Finding the pressure that gives Te (P3_121) a chosen lattice parameter c

Calculations with r2SCAN in VASP locate the pressure at which the lattice parameter c of Te (P3_121) comes to 5.954 Å, accepting a deviation of 0.002 Å. We compute this quantity only at 0, 0.5, 1, 1.5 and 2 GPa.

We start at 1.5 GPa and obtain 5.948 Å. The value falls short of the target. Since one run does not reveal the direction, we calculate a second point at 2 GPa and obtain 5.953 Å. This result lies within the tolerance, and the search ends.